For BaZrS3 (Pnma), I searched for the share of Zr replaced by Hf that gives a band gap of 2.142 eV within 0.005 eV, using HSE06@PBE in GPAW. Structures were not relaxed at this level but taken from an r2SCAN relaxation. The setting can only take the values 0, 25, 50, 75 and 100 %.

A first run at 50 % yields 2.128 eV. Below the target, and one run cannot tell which way to move. At 25 %: 2.099 eV.

Since the last step went away from the target, a run at 75 % on the other side gives 2.145 eV. This meets the target within the tolerance. Total: three runs. Interpolated between the runs, 2.142 eV exactly corresponds to about 70.6 %.